**Matching a wanted formation energy within a set of crystals that contain tantalum**

We search among 11 crystals that contain tantalum for one with a formation energy of −1.54 eV/atom. A difference of 0.09 eV/atom is allowed. Each candidate is calculated in turn with r2SCAN in VASP 6.6.1. The mean nearest-neighbour distance of every candidate is known from earlier calculations. Here they are.

\begin{tabular}{lrr}
\hline
candidate & structure & mean nearest-neighbour distance (Å) \\
\hline
Ta3NbGa4O16 & C2 & 1.93 \\
TaWMoC2 & R3m & 2.14 \\
TaNbSbAs & Cm & 2.66 \\
ScTaSn2O6 & Fm-3m & 2.17 \\
Ti2TaAlRu4 & P4/mmm & 2.66 \\
TaReW2 & F-43m & 2.75 \\
Ta3Nb2N5 & Amm2 & 2.22 \\
Ta6WSi7 & C2/m & 2.50 \\
Ti3Ta2VN6 & Amm2 & 2.12 \\
TaNb5N6 & Amm2 & 2.22 \\
HfTaN2 & C2 & 2.18 \\
\hline
\end{tabular}

Earlier results hold a useful hint for crystals that contain tantalum. Those with a larger mean nearest-neighbour distance tend to have a higher formation energy. So the mean nearest-neighbour distance guides the search. The search begins with Ta3NbGa4O16, which gives −2.69 eV/atom. This is too low. So we pick a crystal with a larger mean nearest-neighbour distance: Ta3Nb2N5, with 2.22 Å. It gives −1.37 eV/atom. The straight line through the last two results reaches the target at a mean nearest-neighbour distance of about 2.18 Å, and HfTaN2 (2.18 Å) is closest among those left. It gives −1.52 eV/atom. So this is the crystal we were looking for.